This page tracks a search: what biaxial strain in the (001) plane brings the strain normal to the plane of Ag2Se (antifluorite) to −2.019 %, to within 0.400 %? The calculations use PBE+D3(BJ) in the unnamed code. We can run the calculations only at -2.4, -1.2, +1.2 and +2.4 %.

We begin with −1.2 %, which gives 2.357 %. The current value is too high. Physics tells us that a crystal that is stretched in a plane usually gets thinner across it. On that basis we pick +1.2 % next and get −2.266 %.

This meets the target of −2.019 % within the tolerance, which ends the search after two runs. To hit −2.019 % exactly, interpolation between the runs points to about +1.07 %.